Searching crystals of space group R3m that contain germanium for a crystal with a given volume per atom

We calculate the volume per atom of 14 crystals of space group R3m that contain germanium one by one with PET-MAD-S 1.6 in UPET until one reaches 22.29 Å³ within 0.60 Å³. Each candidate comes with a known mean atomic mass, listed below.

| candidate | mean atomic mass (u) |
|---|---|
| GeSb2P2I2 | 90.3 |
| Si4Ge4SnC | 53.4 |
| GeSnPb2 | 151.4 |
| SiGe9 | 68.2 |
| GeTe | 100.1 |
| Ge2BiSb3Te8 | 124.3 |
| CsGeI3 | 117.2 |
| ZnGeAs2 | 72.0 |
| Cu3AgGe4P4S4 | 52.6 |
| ZnGeN2 | 41.5 |
| MgGeAsP | 50.7 |
| Si6GePb3 | 86.3 |
| Si7Ge3 | 41.4 |
| ZnGeP2 | 50.0 |

Earlier results for crystals of space group R3m that contain germanium show that those with a higher mean atomic mass mostly have a larger volume per atom, and this guides the choice.

The first candidate is GeTe, and its volume per atom comes out at 27.85 Å³. The result is too high, so we move to a crystal with a lower mean atomic mass: ZnGeAs2, with 72.0 u. It gives 22.81 Å³. With this result the crystal matches 22.29 Å³, and the search stops after two runs.